The aim is to establish the strain along [001] under uniaxial stress for which the Fermi velocity of Cu2IN (C2) lies within 0.01 ×10⁵ m/s of 3.30 ×10⁵ m/s. To this end, runs at several settings were made with PBEsol in Quantum ESPRESSO. Only the settings -3, -2, -1 and 0 % are accessible to calculation.

The first run, at -1 %, gives 3.38 ×10⁵ m/s.

The value exceeds the target. One run alone does not indicate the direction of change, so a further run follows at -2 %, giving 3.30 ×10⁵ m/s. This result agrees with the target of 3.30 ×10⁵ m/s within the tolerance, and the search ends after two runs.